### Crystals that contain tellurium selected by their mean nearest-neighbour distance

Using PET-OMat-S in UPET, we calculate the mean nearest-neighbour distance of 16 crystals that contain tellurium one at a time until one reaches 3.0773 Å, within 0.0200 Å.

Each candidate's mean atomic mass, known beforehand, appears in the table below.

```
candidate   structure  mean atomic mass (u)
LiAl2AgTe4        I-4                    85
Sn3Te2Se         C2/m                   115
FeAuTe2         P-3m1                   127
Mg6Te4SeS          Cm                    64
CdCu2SiTe4       Ama2                    97
SmBiTe         P4/nmm                   162
RhTe        NiAs type                   115
Li6TeC          P-6m2                    23
AlAgTe2       P-42_1m                    98
Pb6Te2SeS3       P2/m                   139
AlGaCu2Te4        I-4                    92
AlAuTe2           R3m                   120
Cu4GeTe5         R-3m                    96
ZnCdTeSe          R3m                    96
Be5CdTe6         P31m                    77
CdNiTe2          R-3m                   107
```

Earlier results for crystals that contain tellurium show that those with a higher mean atomic mass mostly have a larger mean nearest-neighbour distance. This trend guides the choice among the candidates.

The search starts with CdCu2SiTe4, whose mean nearest-neighbour distance is found to be 2.6180 Å. Since the value is too low, we move to a crystal with a higher mean atomic mass, namely SmBiTe at 162 u. Its result is 3.2068 Å. A straight line through the last two results puts the target at a mean atomic mass of about 148 u. Among the remaining candidates, Pb6Te2SeS3 comes nearest, at 139 u, and it gives 3.0759 Å. Since this result falls within the tolerance, this is the crystal that was sought, found after three runs.